Screening crystals that contain indium for a specified volume per atom

Which of these 12 crystals that contain indium reaches a volume per atom of 30.1 Å³, within 0.7 Å³? Candidates are calculated singly with PET-MAD-S 1.6 in UPET 0.3.1. Known beforehand is the mean atomic mass of every candidate:

| candidate | structure | mean atomic mass (u) |
|---|---|---|
| GaIn4P5 | R3m | 68 |
| Ga2InAg3C3 | P-62m | 68 |
| YSc4Al2InN8 | Cm | 34 |
| ZnAlInTe2S2 | C2 | 75 |
| YScInN3 | P3m1 | 48 |
| Ga2In2Sb3As | Pmm2 | 101 |
| Al2Ga4In6As9N3 | P3m1 | 72 |
| InCuO2 | R-3m | 53 |
| MgIn2SnAs4 | Aem2 | 84 |
| Ga2In2AsP3 | Pm | 67 |
| Al2GaInP4 | Amm2 | 45 |
| GaInBiAs | P-4m2 | 117 |

Use the trend found earlier for crystals that contain indium: a higher mean atomic mass mostly means a larger volume per atom.

Candidate 1 is ZnAlInTe2S2, which gives 27.7 Å³.

Since the value is too low, MgIn2SnAs4 follows, its mean atomic mass being higher at 84 u. It yields 28.1 Å³.

To bring the value up, we choose a higher mean atomic mass. Ga2In2Sb3As has 101 u and gives 30.2 Å³.

This is the one looked for. It agrees with 30.1 Å³ within the tolerance.